# Matching a target minimum direct gap within a set of crystals that contain phosphorus

Goal: a minimum direct gap of 1.3 eV, within 0.1 eV. Candidates: 12 crystals that contain phosphorus. Method: rev-vdW-DF2 in VASP, one candidate per run. The structures used here come from an earlier relaxation with r2SCAN. Known in advance: the mean atomic mass of each candidate. Here it is:

\begin{tabular}{lr}
\hline
candidate & mean atomic mass (u) \\
\hline
BP (zinc blende) & 20.9 \\
Al2BP3 (P3m1) & 26.3 \\
InPO4 (P3\_121) & 35.0 \\
AlGa3InP5 (R3m) & 50.6 \\
Al3In2As2P3 (R3m) & 55.3 \\
AlIn3P4 (Pm) & 61.9 \\
Al6SbP5 (P3m1) & 36.5 \\
Al5Sb3P2 (R3m) & 56.2 \\
Ga2BP3 (P3m1) & 40.5 \\
GaInP2 (P3m1) & 61.6 \\
RhP2 (P2\_1/c) & 55.0 \\
Ga2BP3 (Cmc2\_1) & 40.5 \\
\hline
\end{tabular}

Earlier results for crystals that contain phosphorus give a useful rule. A higher mean atomic mass mostly comes with a smaller minimum direct gap. So the mean atomic mass guides the choice.

We start with Al6SbP5. The result is 0.4 eV. This is too low. So the next crystal should have a lower mean atomic mass. We take Al2BP3, with mean atomic mass 26.3 u. It gives 1.3 eV. This crystal meets the target of 1.3 eV. The search ends after two runs.